At which biaxial strain in the (110) plane does the density of C (diamond) reach 3.452 g/cm³, to within 0.010 g/cm³? Calculations with PBEsol+D3(BJ) in VASP answer the question. The available runs cover 0, +1, +2 and +3 % and nothing in between.

We start at 0 % and obtain 3.582 g/cm³. So far the result is too high, and stretching a crystal usually lowers its density. That points the search toward +2 %, where the value becomes 3.451 g/cm³. This result falls inside the tolerance, and the search stops here. Between the runs, interpolation puts the exact value of 3.452 g/cm³ at about +1.98 %.